## Finding the strain along [0001] under uniaxial stress at which Cr3Fe3Sn2 (P-6m2) reaches a given transverse strain

The task is to find the strain along [0001] under uniaxial stress at which Cr3Fe3Sn2 (P-6m2) has a transverse strain of 0.64 %, within 0.06 %. For this, calculations are made with PBE in VASP. The choice of settings is limited, since a run can be set up only at -2, -1, +1 and +2 %.

The search is started at −1 %, where 0.29 % is obtained. The result obtained so far is too low. This can be corrected by using the fact that a crystal that is stretched in one direction usually shrinks across it. On that basis −2 % is chosen, giving 0.60 %. The result is close enough to the target, 0.64 %, and no further runs are needed. In total, two runs were made.